The question for this entry: at which pressure does the mean nearest-neighbour distance of ZrTiO4 (R-3m) reach 2.0655 Å, within 0.0010 Å? We answer it with PBEsol calculations in GPAW 26.7.0. Calculations can be done at 0, 3, 6 and 9 GPa, and at no other setting.

A first calculation at 0 GPa yields 2.0883 Å.

The value so far is too high. Since pressure usually brings the atoms closer together, the next setting to try is 6 GPa, which gives 2.0725 Å.

A straight line through the last two runs reaches the target at about 8.7 GPa. The nearest setting we can use is 9 GPa, and it gives 2.0651 Å.

This is close enough to the target of 2.0655 Å, and the search stops after three runs.